Finding the share of C replaced by P that gives Zr3Ta4C7 (C2/m) a chosen lattice parameter b

This section asks what share of C replaced by P brings the lattice parameter b of Zr3Ta4C7 (C2/m) to 3.236 Å. A tolerance of 0.004 Å applies, and the calculations use r2SCAN in VASP 6.6.1. No settings other than 0, 4.76, 7.14 and 14.29 % can be run.

The search begins at 7.14 %, which yields 3.261 Å. The value so far exceeds the target. To find the direction, a second run is made at 0 %, which gives 3.224 Å. One result at 0 % and one at 7.14 % lie on either side of the target. An intermediate run at 4.76 % gives 3.246 Å. The neighbouring settings 0 % and 4.76 % bracket the target of 3.236 Å. Neither result lies within the tolerance. The closer of the two is 4.76 %, with 3.246 Å. A straight line between the two results reaches the target at about 2.6 %.